The goal is the strain along [0001] under uniaxial stress at which AlInAs2 (R3m) has a volume per atom of 25.554 Å³, to within 0.020 Å³. Runs use r2SCAN in VASP. Runs are restricted to -3, -2, -1 and 0 %, and no other settings can be requested.

At -3 %, the calculation gives 25.126 Å³. The current result is too low, and stretching a crystal usually gives it more volume. The search therefore moves to -2 % and obtains 25.265 Å³.

A straight line through the last two runs reaches the target at about +0.1 %. The nearest available setting is 0 %, which gives 25.549 Å³. That is close enough to the target of 25.554 Å³, and no further runs are needed.